Finding the strain along [010] under uniaxial stress at which Ta2Nb2AsP3 (C2) reaches a target volume per atom

At what strain along [010] under uniaxial stress does Ta2Nb2AsP3 (C2) reach a volume per atom of 16.18 Å³, within 0.01 Å³? Calculations with PET-MAD-S 1.6 in UPET can answer that, as follows. The set of settings is fixed at -3, -2, -1 and 0 %, and runs outside that set are not possible.

A first run at -3 % comes out at 16.03 Å³. Here it helps to recall that stretching a crystal usually gives it more volume. The value is currently too low, so the next run uses -1 % and gives 16.18 Å³. That is within tolerance of the target, so the search stops here.